Among 12 crystals of space group Amm2, we look for a formation energy of -1.2242 eV/atom, give or take 0.1000 eV/atom. The candidates are calculated one after another using r2SCAN in the unnamed code.

For each candidate, the mean nearest-neighbour distance is known from earlier calculations and appears below.

| candidate | mean nearest-neighbour distance (Å) |
|---|---|
| HfTi2NbPb4O12 | 2.032 |
| Sr2ZrTiO6 | 2.071 |
| NaTaO3 | 2.066 |
| ZrNbMo2Si8 | 2.521 |
| ZnCd5O6 | 2.157 |
| CaTi2PbSeO5 | 2.024 |
| ThLa2Cd3Ir3 | 2.891 |
| Ta6CN5 | 2.081 |
| SiGe3SnPb2C | 2.361 |
| GaInAs2 | 2.509 |
| Ag3Sn4 | 2.973 |
| Nb6B3C | 2.197 |

For crystals of space group Amm2, earlier results suggest a simple guide: a larger mean nearest-neighbour distance usually comes with a higher formation energy.

First up is Ag3Sn4. Its formation energy is 0.1671 eV/atom. With the result above the target, the next choice is ZrNbMo2Si8, which has a smaller mean nearest-neighbour distance of 2.521 Å. Its result is -0.2866 eV/atom. Too high. We move to SiGe3SnPb2C, whose mean nearest-neighbour distance is smaller at 2.361 Å, and get 0.4663 eV/atom. Against expectation, SiGe3SnPb2C ends up further from the target. The mean nearest-neighbour distance is only part of the picture, and the search continues. Since the result is above the target, we pick a crystal with a smaller mean nearest-neighbour distance, namely CaTi2PbSeO5 (2.024 Å). It gives -2.6337 eV/atom. Since the result is below the target, we pick a crystal with a larger mean nearest-neighbour distance, namely Nb6B3C (2.197 Å). It gives -0.6215 eV/atom. From a straight line through the last two points, the target should sit at a mean nearest-neighbour distance of about 2.145 Å. ZnCd5O6, at 2.157 Å, is the closest one left and gives -1.2362 eV/atom. This crystal is the one we were looking for, and the search stops here.